# Search over biaxial strain in the (10-10) plane for a chosen volume per atom of Hf4TiCN4 (R3m)

Which biaxial strain in the (10-10) plane brings the volume per atom of Hf4TiCN4 (R3m) to 10.95 Å³, give or take 0.04 Å³? The answer comes from SevenNet-0 calculations in SevenNet 0.13.0. Results are available for -4.5, -3, -1.5 and 0 %, and nowhere in between.

A first calculation at 0 % yields 11.40 Å³. So far the result is too high, and stretching a crystal usually gives it more volume. This points to −3 % as the next setting. It gives 11.05 Å³. The last two runs, joined by a straight line, point to about −3.9 %. The nearest setting available is −4.5 %, and it gives 10.87 Å³. The search ends without a match. Results for the neighbouring settings −4.5 % and −3 % enclose the target of 10.95 Å³, yet both fall outside the tolerance. Of the two, −4.5 % comes closest, at 10.87 Å³. Linear interpolation places the target at about −3.8 %.